**Screening of films with (010) faces for a chosen ionisation energy**

Calculations with HSE06@PBE (GPAW) were run on one candidate after the other to find which of 11 films with (010) faces has an ionisation energy of 6.279 eV, with a tolerance of 0.070 eV. Before these calculations, the structures had been relaxed with r2SCAN.

Earlier calculations provide the band gap of each candidate, as given in the table below.

```
candidate        crystal structure              film  band gap (eV)
PbSnS2(010)                   Amm2             8.1 Å            1.7
Ga3InAs2P2(010)                 Cm             4.0 Å            2.4
Al2GaSb3(010)                 Imm2            19.6 Å            1.2
MgCd2Te2Se(010)                 Cm             4.5 Å            3.0
ZnCdSe2(010)                Pmc2_1             7.2 Å            2.4
Na3BiO4(010)                  P2/c            13.4 Å            2.5
Si3Ge(010)                  Pmc2_1  20.1 Å, H-capped            1.2
CaH2(010)                     Pnma             8.8 Å            4.2
NaHO(010)                   P2_1/m            11.8 Å            4.3
KCSN(010)                     Pbcm            16.4 Å            5.3
YNbO4(010)                    C2/c            10.9 Å            5.5
```

In earlier results for films with (010) faces, a larger band gap usually came with a higher ionisation energy. Candidates were selected with this in mind.

First in line is Ga3InAs2P2(010), yielding 5.776 eV. Below target. Next is MgCd2Te2Se(010), chosen for its larger band gap (3.0 eV), with the result 6.221 eV. Because this result lies within the tolerance, this crystal is the one sought, identified after two runs.